Tuning the uniaxial stress of Cd13Fe (C2/m) by strain along [010] under uniaxial stress

Sought: the strain along [010] under uniaxial stress at which Cd13Fe (C2/m) has a uniaxial stress of 0.610 GPa, within 0.080 GPa. Calculated with PBEsol in the unnamed plane-wave code. Runs are possible only at the following settings: -3, -1.5, +1.5 and +3 %.

At -1.5 % the result is -0.522 GPa. So far the result is too low, and because more stretching needs more tensile stress, the search moves to +1.5 %: 0.212 GPa.

A linear estimate through the last two results gives about +3.1 %. Nearest available is +3 %: 0.620 GPa. This meets the target within the tolerance. The search ends after three runs.